# Ba2TaBiO6 (C2/m): reaching a target band gap by varying the strain along [001] under uniaxial stress

For Ba2TaBiO6 (C2/m), we look for the strain along [001] under uniaxial stress that brings the band gap to 6.477 eV, allowing a tolerance of 0.007 eV. Each run is a CAM-B3LYP calculation in VASP. The crystal structures were not relaxed with the same method. That step had already been done with HSE06. For this question, results are available only for -0.75, 0, +0.75 and +1.5 %.

At +0.75 %, the first calculation yields 6.393 eV. This is too low, and a single run does not tell us which way to go, so we make a second run at -0.75 %. It gives 6.482 eV. The result is within the tolerance of the target value, so no further runs are needed. In total the search took two runs. Between the runs, a value of exactly 6.477 eV would be expected at roughly -0.666 %.